## Finding the biaxial strain in the (100) plane that gives Cs6ZnSnS6 (Cm) a chosen mean nearest-neighbour distance

This search uses PET-MAD-S 1.6 in UPET to find the biaxial strain in the (100) plane at which Cs6ZnSnS6 (Cm) reaches a mean nearest-neighbour distance of 2.8056 Å within 0.0010 Å. Runs were not possible at arbitrary settings. We could use -2.4, -1.2, 0, +1.2 and +2.4 % and no others.

To start, we try −2.4 %, which gives 2.7931 Å. The result so far is too low. Since stretching a crystal usually moves its atoms apart, the next setting should lie on the side that corrects this, so we ran 0 %, which gave 2.8049 Å. This meets the target within the tolerance, and the search stops here. All together, two runs were made.